# Searching among tin-doped crystals for a particular substitution energy

Which of 13 tin-doped crystals has a substitution energy of 0.58 eV, within 0.10 eV? I calculated the substitution energy with PBEsol in VASP, one candidate at a time.

I started from earlier calculations, which provide the change in volume per atom of every candidate, as listed below.

```json
[
  {"candidate": "Al2Ga3As2P3", "crystal structure": "Cm", "defect": "Sn-doped, cell of 30 atoms", "change in volume (%)": 1.598},
  {"candidate": "RuSb2", "crystal structure": "Pnnm", "defect": "Sn-doped, cell of 24 atoms", "change in volume (%)": 0.199},
  {"candidate": "TaW3Si8", "crystal structure": "Cmmm", "defect": "Sn-doped, cell of 36 atoms", "change in volume (%)": 1.855},
  {"candidate": "Al3GaSb3As", "crystal structure": "R3m", "defect": "Sn-doped, cell of 32 atoms", "change in volume (%)": 1.986},
  {"candidate": "AlB2AsP2", "crystal structure": "Imm2", "defect": "Sn-doped, cell of 30 atoms", "change in volume (%)": 1.310},
  {"candidate": "GaInN2", "crystal structure": "R3m", "defect": "Sn-doped, cell of 28 atoms", "change in volume (%)": 0.567},
  {"candidate": "Hf6Ni16Ge7", "crystal structure": "Fm-3m", "defect": "Sn-doped, cell of 29 atoms", "change in volume (%)": 1.971},
  {"candidate": "AlGaCu2O4", "crystal structure": "P-3m1", "defect": "Sn-doped, cell of 32 atoms", "change in volume (%)": 4.082},
  {"candidate": "Al2AsP", "crystal structure": "P-4m2", "defect": "Sn-doped, cell of 32 atoms", "change in volume (%)": 2.377},
  {"candidate": "AlGa2In2As5", "crystal structure": "R3m", "defect": "Sn-doped, cell of 30 atoms", "change in volume (%)": 0.831},
  {"candidate": "GaInCu2O4", "crystal structure": "P-3m1", "defect": "Sn-doped, cell of 32 atoms", "change in volume (%)": 3.857},
  {"candidate": "Hf2TiN3", "crystal structure": "I4/mmm", "defect": "Sn-doped, cell of 30 atoms", "change in volume (%)": 0.868},
  {"candidate": "AlGaIn2O6", "crystal structure": "P-6m2", "defect": "Sn-doped, cell of 30 atoms", "change in volume (%)": 1.198}
]
```

For tin-doped crystals, earlier results show a clear tendency: a larger change in volume per atom mostly comes with a higher substitution energy. I let this guide the choice. I started with Sn-doped Hf2TiN3, which gives 6.56 eV. The result is above the target, so I picked Sn-doped RuSb2, whose change in volume per atom is smaller at 0.199 %. It gives 0.51 eV. That meets the target of 0.58 eV, so this crystal is the one.